At which biaxial strain in the (001) plane does the mean nearest-neighbour distance of PbTiO3 (P4mm) reach 2.0238 Å, within 0.0020 Å? This is answered here by calculations with LDA in VASP. For reference, the available settings are 0, +1.2, +2.4 and +3.6 %, and no others.

A first run is made at 0 %. The result is 2.0014 Å. So far the result is too low, and stretching a crystal usually moves its atoms apart. The search therefore continues with +1.2 %, and the value becomes 2.0134 Å. From the last two runs, a linear estimate gives roughly +2.2 %. The next run is at +2.4 %, the nearest available setting, with a result of 2.0233 Å. The result meets the target within the tolerance, which ends the search after three runs.

Below, the runs described in this text are set out in the order they were done.

```
strain (%),mean nearest-neighbour distance (Å)
0,2.0014
1.2,2.0134
2.4,2.0233
```